Finding a crystal with a set product of resistivity and mean free path among crystals of two elements

The task was to find, among 8 crystals of two elements, one whose product of resistivity and mean free path was 7.832 ×10⁻¹⁶ Ω m² within 0.200 ×10⁻¹⁶ Ω m². Candidates were calculated one at a time with PBEsol in FLEUR. The structures had been relaxed beforehand with r2SCAN. The table below lists the Fermi velocity of each candidate from earlier calculations.

| candidate | structure | mean Fermi velocity (×10⁵ m/s) |
|---|---|---|
| PtRu | WC type | 3.6 |
| VW | CsCl type | 5.8 |
| LiPd | CsCl type | 7.3 |
| VRe | CsCl type | 5.3 |
| RhRu | WC type | 4.6 |
| PdPt | P4/mmm | 3.3 |
| AgPd | WC type | 6.6 |
| VMo | CsCl type | 6.7 |

We relied on a trend seen earlier for crystals of two elements, where those with a higher Fermi velocity mostly also had a larger product of resistivity and mean free path.

The search began with VW, at 5.788 ×10⁻¹⁶ Ω m². This was too low, so the next candidate had a higher Fermi velocity: LiPd, at 7.3 ×10⁵ m/s. It gave 9.186 ×10⁻¹⁶ Ω m². From a straight line through the two latest results, the target lay near a Fermi velocity of 6.7 ×10⁵ m/s. We took VMo, at 6.7 ×10⁵ m/s, and obtained 6.097 ×10⁻¹⁶ Ω m². The search closed after three runs without a result. Judged by the values obtained and the rule guiding the search, the Fermi velocity sought lay between 6.7 ×10⁵ m/s and 7.3 ×10⁵ m/s. None of the candidates not yet computed fell within those limits. The closest value was 9.186 ×10⁻¹⁶ Ω m², for LiPd.